Looking through crystals that contain gallium for the right band gap

This example shows how to search 11 crystals that contain gallium for a band gap of 1.16 eV, to within 0.20 eV, by calculating the band gap of one candidate at a time with HSE06 in the unnamed code. These calculations start from crystal structures that had been relaxed with another method, namely r2SCAN. The mean atomic mass is already known for all the candidates. It is listed below.

```json
[
  {"candidate": "Sc2GaCu", "structure": "P4/mmm", "mean atomic mass (u)": 55.80},
  {"candidate": "Ga5InAs6", "structure": "P3m1", "mean atomic mass (u)": 76.08},
  {"candidate": "HfZn3AlGa2", "structure": "P1", "mean atomic mass (u)": 77.29},
  {"candidate": "GaIn3O6", "structure": "R3", "mean atomic mass (u)": 51.02},
  {"candidate": "GaInAsN", "structure": "P3m1", "mean atomic mass (u)": 68.37},
  {"candidate": "Ga2O3", "structure": "C2/m", "mean atomic mass (u)": 37.49},
  {"candidate": "Ga2InAg3S6", "structure": "C2/m", "mean atomic mass (u)": 64.19},
  {"candidate": "Al2Ga2InN5", "structure": "Imm2", "mean atomic mass (u)": 37.83},
  {"candidate": "BaGa3Cu", "structure": "I4mm", "mean atomic mass (u)": 82.01},
  {"candidate": "ScGa3O6", "structure": "R3", "mean atomic mass (u)": 35.01},
  {"candidate": "GaInO3", "structure": "R32", "mean atomic mass (u)": 46.51}
]
```

A helpful pattern from earlier results on crystals that contain gallium is that a higher mean atomic mass usually comes with a smaller band gap. We follow it when choosing.

1. We begin with Sc2GaCu, which gives a band gap of 0.00 eV.
2. We are below the target, so we go to GaInO3, whose mean atomic mass is lower at 46.51 u. This gives 3.37 eV.
3. A straight line through the last two results puts the target at a mean atomic mass of about 52.60 u. Of the crystals left, GaIn3O6 comes nearest, with 51.02 u, and it gives 3.01 eV.

Let us take stock after three runs. The results and the rule we followed both point to mean atomic mass between 51.02 u and 55.80 u for the crystal we are looking for. Unfortunately, no untried candidate lies in that window, and so we stop. For the record, Sc2GaCu came closest, with 0.00 eV.